Target: a density of states near the Fermi level of 1.05 states/eV per atom for Ta3W5 (Pmmm), within 0.04 states/eV per atom. Setting: share of W replaced by Nb. Method: r2SCAN in VASP 6.6.1. Calculations are available only at 0, 20, 60, 80 and 100 %.

We start at 80 %. This gives 1.21 states/eV per atom. Too high so far. With one run, the way is unclear. We test 60 %, which gives 1.05 states/eV per atom. The target is reached within the tolerance. In total, two runs were made.